Selection by minimum direct gap from crystals that contain aluminium

Candidates are taken from 13 crystals that contain aluminium and calculated one by one with VASP 6.6.1 at the LDA level, until one has a minimum direct gap within 0.100 eV of 4.273 eV.

Table: formation energy per candidate, from earlier calculations.

| candidate | structure | formation energy (eV/atom) |
|---|---|---|
| Al5InAs6 | C222 | -0.42 |
| Al2GaInSe6 | R3 | -0.63 |
| AlGa2N3 | P6_3mc | -1.12 |
| InAlN2 | R3m | -0.85 |
| NbAlPb2O6 | P4/mmm | -2.53 |
| La2YAlO6 | C2/m | -3.76 |
| ZnAlBS4 | I-4 | -0.86 |
| Al2InN3 | P-3m1 | -0.97 |
| Al6Sb2As3P | Pmm2 | -0.34 |
| Al2GaAs3 | I-4m2 | -0.42 |
| AlGa2In2As5 | Cm | -0.29 |
| Al2GaAs3 | Imm2 | -0.41 |
| Sc2Al3GaN6 | P3m1 | -1.58 |

For crystals that contain aluminium, earlier results indicate that the minimum direct gap is mostly smaller where the formation energy is higher. Candidates are selected accordingly.

First calculated: NbAlPb2O6, with a minimum direct gap of 0.719 eV.

This is too low, so a crystal with a lower formation energy is next: La2YAlO6, with -3.76 eV/atom. It gives 4.248 eV.

Search complete: this crystal meets 4.273 eV.